We have 8 crystals of space group P4/mmm. We look for one with a Young's modulus of 179.1 GPa, within 8.0 GPa. Each candidate is calculated separately with MACE-MPA-0, using MACE.

Each candidate's mean nearest-neighbour distance is known from earlier calculations and is shown in the table.

```
candidate  mean nearest-neighbour distance (Å)
CoCu9Pt2                                2.5824
Y2ScAlO6                                2.0489
VFe3N                                   2.0464
Mn2TeSe                                 2.8046
CsCaI2Cl                                3.1730
CsPbI2Cl                                3.2876
FePt                                    2.6973
LiAgBrCl                                2.8050
```

Earlier results for crystals of space group P4/mmm show that those with a larger mean nearest-neighbour distance mostly have a lower Young's modulus. We use this to choose the next candidate.

First we calculate CsCaI2Cl. This gives 23.0 GPa. Too low. We move to a smaller mean nearest-neighbour distance and choose CoCu9Pt2 (2.5824 Å). This gives 150.4 GPa. The value is below the target. The next candidate should have a smaller mean nearest-neighbour distance. We take Y2ScAlO6, whose mean nearest-neighbour distance is 2.0489 Å. The result is 261.3 GPa. After three runs, the search ends without a match for 179.1 GPa. The mean nearest-neighbour distance we need lies between 2.0489 Å and 2.5824 Å. This follows from the results and the rule that guided the search. No untried candidate lies in that window. The closest value we found was 150.4 GPa, for CoCu9Pt2.